## On the choice of strain along [100] under uniaxial stress for a specified band gap in Sc2InN3 (Immm)

This section determines, by calculation with PBE in the unnamed code, the strain along [100] under uniaxial stress that gives Sc2InN3 (Immm) a band gap of 1.037 eV to within 0.010 eV. At settings other than -3.6, -2.4, -1.2 and 0 %, no runs could be done.

Starting at -3.6 %, one obtains 0.937 eV.

Since the search began at an end of the range and the result there is too low, only one side of the range is left to examine. The calculation at -2.4 % gives 1.037 eV. The deviation from the target is now within the tolerance, and the search is concluded.